# The static permittivity of crystals of space group P-3m1 and a search for a chosen value

Suppose we want a crystal with a static permittivity of 29.65, give or take 1.00, among 13 crystals of space group P-3m1. We calculate the static permittivity of the candidates one by one with PBEsol, using Quantum ESPRESSO. The following table gives, for each candidate, the minimum direct gap found in earlier calculations.

\begin{tabular}{lr}
\hline
candidate & minimum direct gap (eV) \\
\hline
KAlMo2O8 & 3.959 \\
MgHfIn2O6 & 1.489 \\
SrMg2Sb2 & 1.540 \\
SrCa2F6 & 7.201 \\
KAgBr2 & 2.236 \\
Li6I3N & 2.211 \\
Sc2Al3InN6 & 1.913 \\
La2SeO2 & 2.504 \\
Ti2CN4 & 1.388 \\
Li2ZrN2 & 2.366 \\
Rb3BrCl2 & 4.427 \\
Zr2CN4 & 2.234 \\
CsRbI2 & 3.792 \\
\hline
\end{tabular}

Our choice was guided by earlier results for crystals of space group P-3m1, which show that those with a larger minimum direct gap mostly have a lower static permittivity. Our first choice is KAgBr2, with a calculated static permittivity of 8.19. That is too low. The next candidate should have a smaller minimum direct gap, so we choose Ti2CN4, with 1.388 eV, and obtain 29.88. So this is the crystal that was sought, and the search ends at this point.